Among 12 crystals that contain tin, one with a density of states near the Fermi level of 0.398 states/eV per atom, within 0.020 states/eV per atom, is sought. Candidates are calculated one at a time with LDA in GPAW 26.7.0.

The table lists the volume per atom for each candidate, taken from earlier calculations.

| candidate | volume per atom (Å³) |
|---|---|
| Li2AgSn (Heusler) | 15.77 |
| MgCuPdSn (F-43m) | 15.55 |
| Sc4CdSnC2 (P-6m2) | 17.22 |
| GeSn (R-3m) | 27.91 |
| GeSnPb2 (P-4m2) | 33.38 |
| Ni4CuSn5 (P4/m) | 15.71 |
| LuPd2Sn (Heusler) | 17.59 |
| Ge5Sn (I-4m2) | 24.06 |
| SiGeSn2 (Pmm2) | 26.82 |
| Li3ZnPt3Sn (Pmm2) | 14.31 |
| Pd2GeSn (Pmn2_1) | 16.90 |
| Cu3Ag3Sn2 (Pmm2) | 15.57 |

For crystals that contain tin, earlier results show that the density of states near the Fermi level is mostly lower when the volume per atom is larger, so the next candidate is chosen with that in mind. The search starts with Pd2GeSn, which gives 0.230 states/eV per atom. That lies below the target. Choosing a smaller volume per atom leads to Li3ZnPt3Sn, at 14.31 Å³, which gives 0.398 states/eV per atom. This crystal meets the target within the tolerance, which ends the search.